For ZrSi3GeSnN8 (R3m), the strain along [0001] under uniaxial stress is sought at which the volume per atom comes to 10.183 Å³, with a tolerance of 0.010 Å³. Each run uses PET-OMAD-S as implemented in UPET 0.3.1. The available runs are restricted to the settings -1.2, 0, +1.2 and +2.4 %.

The search starts at 0 %, where the result is 10.255 Å³. The last value was too high. Because stretching a crystal usually gives it more volume, the search continued at -1.2 %, where the value is 10.189 Å³. The value is within the tolerance of the target, so the search stops here, after two runs in total.